Using GPAW 26.7.0 with SCAN, we search for the pressure at which the effective electron mass of S (P3_221) equals 0.938 mₑ to within 0.030 mₑ. All structures had first been relaxed with PBE+D3(BJ), and the calculations were then done on those structures. Only the following settings can be computed: 0, 1.5, 3 and 4.5 GPa.

The first run, at 0 GPa, gives 1.342 mₑ. Too high at the first, end-of-range setting. That leaves settings on one side only. The next, 3 GPa, gives 0.935 mₑ. This is within the tolerance, so the search ends here.